The in-plane stress of Si4Ge3Sn (Pm) should reach −1.18 GPa within 0.20 GPa. The biaxial strain in the (100) plane is varied to find the point. Method: PBE, program: VASP. Calculations can be done for -1.5, -0.75, +0.75 and +1.5 % and for no other settings.

The search starts at +0.75 %, which gives 1.25 GPa. Current value: too high. Since more stretching needs more tensile stress, the search moves toward −0.75 %. The run at −0.75 % gives −1.21 GPa. The target was −1.18 GPa. This result is within the tolerance. No further runs are needed. Interpolation between the runs puts exactly −1.18 GPa at about −0.732 %.